Search over strain along [010] under uniaxial stress for a given transverse strain of Pt4Si3Ge (Pm)

The aim of this series of runs is to find the strain along [010] under uniaxial stress at which the transverse strain of Pt4Si3Ge (Pm) reaches 0.376 %, within 0.040 %. Each run is a MACE-MPA-0 calculation in MACE. Because runs are possible only at -1, -0.5, +0.5 and +1 %, any setting outside this list lies beyond what the data set can address.

The first run, at -0.5 %, gives 0.174 %.

The result up to here was too low. Given that a crystal that is stretched in one direction usually shrinks across it, the appropriate next setting was -1 %, and it gave 0.358 %.

As this lies within the tolerance of the target, the search ended at this point.